**Search for the biaxial strain in the (0001) plane that gives AlGaO3 (R-3) a target band gap**

The question is at which biaxial strain in the (0001) plane the band gap of AlGaO3 (R-3) reaches 3.869 eV, within 0.030 eV. Calculations with PBEsol in SIESTA 5.4.2 answer it. Structures were not relaxed in this step. They had been relaxed beforehand with PBE. Only the settings -1.5, -0.75, 0, +0.75 and +1.5 % are available for runs.

The search starts at 0 %. The result is 3.621 eV. This value is too low. One run does not show which way to go. A second run is therefore made at −0.75 %. It gives 3.744 eV.

By a straight line through the last two points, the target lies near −1.51 %. −1.5 % is the nearest setting available. It yields 3.854 eV. This value is within the tolerance around the target of 3.869 eV. The search is complete after three runs.